The question was at which biaxial strain in its plane the film height of PtSe2 (single layer) came to 2.451 Å, within 0.010 Å. This was answered by PET-MAD-S 1.6 calculations in UPET 0.3.1. We could run the calculations at -1.5, 0, +1.5 and +3 %, and at no other settings.

A first calculation at -1.5 % gave 2.649 Å.

The result of the first run, made at an end of the range of settings, was too high. That left only the settings on one side. 0 % was tried next and gave 2.579 Å.

A straight line through the last two runs reached the target at about +2.7 %. The nearest available setting was +3 %, which gave 2.455 Å.

This result was close enough to the target of 2.451 Å, within the tolerance, and the search was finished.

The full list of runs, in order of execution, is given below.

| strain (%) | height (Å) |
|---|---|
| -1.5 | 2.649 |
| 0 | 2.579 |
| 3 | 2.455 |